Among 11 crystals that contain tin, a crystal with a band gap of 1.508 eV, within 0.050 eV, is sought. Calculations with rVV10 in VASP 6.6.1 are carried out for one candidate after another. For each candidate, the formation energy had already been calculated. These values are collected in the table below.

```
candidate          formation energy (eV/atom)
TiSn3Se3S5 (P3m1)                      −0.601
Nb3SnS8 (P-3m1)                        −0.923
ZrSn3S8 (P-3m1)                        −0.787
Hg6Sn2Te3Se5 (Pm)                      −0.134
CdSn5O6 (Pm)                           −1.282
Si3GeSnC3 (P3m1)                        0.013
NbSnTe4 (P3m1)                         −0.143
ZnSn3O4 (P4mm)                         −1.371
TaSiSnC (P3m1)                          0.581
TaSn2BiO6 (Pmm2)                       −1.856
Sn3Se2S4 (P-3m1)                       −0.410
```

In the earlier results for crystals that contain tin, the band gap was mostly smaller for crystals whose formation energy is higher. This trend guided the order in which candidates were examined.

First, Si3GeSnC3 is calculated, giving a band gap of 0.000 eV.

With the result too low, ZnSn3O4 is taken next, as its formation energy of −1.371 eV/atom is lower. It gives 1.231 eV.

The straight line through the two latest results indicates a formation energy of about −1.682 eV/atom. Among those left, TaSn2BiO6, at −1.856 eV/atom, is nearest. It yields 1.489 eV.

The target 1.508 eV is thereby met, so this crystal was taken as the one looked for.